Using PBEsol in the unnamed plane-wave code, we look for the biaxial strain in the (001) plane at which the strain normal to the plane of La2Mn3Ir3Ge4 (P2/m) equals -0.62 % to within 0.10 %. Keep in mind that calculations are available only at -1.5, -0.75, +0.75 and +1.5 %, so the answer has to be one of these settings.

Starting at -0.75 %, we find 0.58 %.

So far the result is too high. Recall that a crystal that is stretched in a plane usually gets thinner across it. Following that, we try +1.5 % next and obtain -1.11 %.

The linear estimate through the last two runs is about +0.85 %. At +0.75 %, the nearest setting available, the result is -0.56 %.

This meets the target of -0.62 % within the tolerance, so no further runs are needed.

To close, the table shows all runs in the order in which they were made.

```
strain (%)	normal strain (%)
-0.75	0.58
1.5	-1.11
0.75	-0.56
```